Which of 12 films with (11-20) faces reaches an electron affinity of 4.717 eV, within 0.100 eV? To answer this, the electron affinity is calculated with PBEsol in Quantum ESPRESSO, one candidate after another. As a starting point, the table below collects the band gap of each candidate, as obtained in earlier calculations.

```
candidate            crystal structure                    film  band gap (eV)
InN(11-20)                    wurtzite                   5.3 Å          0.408
BN(11-20)                     wurtzite                   8.9 Å          3.770
In3Sb2As(11-20)                   P3m1                   4.5 Å          1.181
CsRbSnF6(11-20)                   P3m1                   6.2 Å          5.410
SiSnC2(11-20)                      R3m                  10.0 Å          0.401
Zn4CdTe2Se3(11-20)                 R3m                   6.2 Å          1.756
Ga5In3As2N10(11-20)                  –  8 Å, As at the surface          1.190
Mg2Zn2SeS3(11-20)                 P3m1                   7.9 Å          2.667
SrCa4S5(11-20)                    R-3m                   4.0 Å          2.873
Sn2TeS(11-20)                     R-3m                   4.3 Å          1.109
Zn3SeS2(11-20)                    P3m1                   5.8 Å          2.170
Al3In2As2P3(11-20)                 R3m                   6.1 Å          0.490
```

Previous results for films with (11-20) faces suggest an opposing trend: where the band gap is larger, the electron affinity is mostly smaller, and the search draws on this.

1. For the first candidate, Zn4CdTe2Se3(11-20), the result is 3.734 eV.
2. The result lies below the target, so the next candidate should have a smaller band gap. This is SiSnC2(11-20), whose band gap is 0.401 eV, and it yields 4.662 eV.

The search therefore ends with this crystal, which matches the target of 4.717 eV after two runs.